### Finding the strain along [0001] under uniaxial stress that gives Cs2GaAgCl6 (P-3m1) a chosen band gap

The question is at which strain along [0001] under uniaxial stress the band gap of Cs2GaAgCl6 (P-3m1) reaches 2.35 eV. A tolerance of 0.01 eV is allowed. Calculations with PBE in GPAW answer it. The search is limited to the settings 0, +0.8, +1.6 and +2.4 %.

The first run is at 0 %. It gives 2.30 eV. An extreme setting was tried first. The value there is too low. Only one direction is left open. Setting +1.6 % is run next. It yields 2.39 eV. Draw a straight line through the last two points. It meets the target near +0.89 %. At +0.8 %, the closest setting, we get 2.35 eV. The target of 2.35 eV is met within the tolerance. The search stops here.

The table lists every run described above, in the order in which it was made.

```
strain (%)	band gap (eV)
0	2.30
1.6	2.39
0.8	2.35
```